This search looked for a crystal among 10 crystals of space group R3m whose minimum optical phonon frequency was 76.73 cm⁻¹ to within 10.00 cm⁻¹. Each candidate was calculated separately with HSE06+D3 in VASP. For each candidate, volume per atom was available from earlier calculations and is shown here.

| candidate | volume per atom (Å³) |
|---|---|
| WS2 | 18.01 |
| AuCN | 20.74 |
| AgCN | 20.17 |
| InSe | 30.11 |
| SeCO | 25.63 |
| GaSe | 25.03 |
| CuCN | 18.45 |
| MoS2 | 17.64 |
| CSO | 22.89 |
| MoSe2 | 20.14 |

The choice was guided by earlier results for crystals of space group R3m: in most of them, a larger volume per atom came with a lower minimum optical phonon frequency.

The first candidate was AgCN, with a minimum optical phonon frequency of 146.07 cm⁻¹. Since the last result exceeded the target, CSO was tried next, as its volume per atom of 22.89 Å³ was larger. It gave 85.65 cm⁻¹. With a result within the tolerance around the target of 76.73 cm⁻¹, this crystal was taken as the match after two runs.